At which pressure does the volume per atom of CaZrIr6Si4 (P6/mmm) reach 15.12 Å³, within 0.03 Å³? Calculations with PET-OMAD-S in UPET 0.3.1 answer this. The runs are limited to 0, 3, 6 and 9 GPa.

We start at 3 GPa. The result is 15.49 Å³. So far the result is too high. Since pressure lowers the volume per atom, the next run uses 6 GPa. The result is 15.30 Å³.

A straight line through the two latest points suggests 8.8 GPa. Running at 9 GPa, as close as the settings allow, gives 15.12 Å³. The result lies within the tolerance. No further runs are needed.